One candidate at a time, PBE+D3 calculations in PySCF 2.15.1 are used to find which of 12 single layers reaches an ionisation energy of 4.502 eV, to within 0.080 eV. Relaxation of the structures had been done with PBE+D3(BJ) in advance.

The band gap of each candidate, taken from earlier calculations, is listed below.

| candidate | band gap (eV) |
|---|---|
| Sb4Te3Se3 | 0.553 |
| Sb2S3 | 0.776 |
| Bi2Se3 | 0.932 |
| AgI | 2.130 |
| BiSbTeSe2 | 0.905 |
| BiBr3 | 3.024 |
| SnSe2 | 0.761 |
| GaInTe2 | 1.492 |
| CdI2 | 2.521 |
| AsP | 0.721 |
| SnS2 | 1.563 |
| InTe | 1.672 |

Earlier results for single layers show that those with a larger band gap mostly have a higher ionisation energy. This trend, which holds for single layers, was used to guide the choice.

1. For CdI2, taken first, the ionisation energy is found to be 6.306 eV.
2. Since the result is too high, AsP follows, its band gap being smaller at 0.721 eV. It gives 4.518 eV.

With this result the search ends, since this crystal is the one being looked for.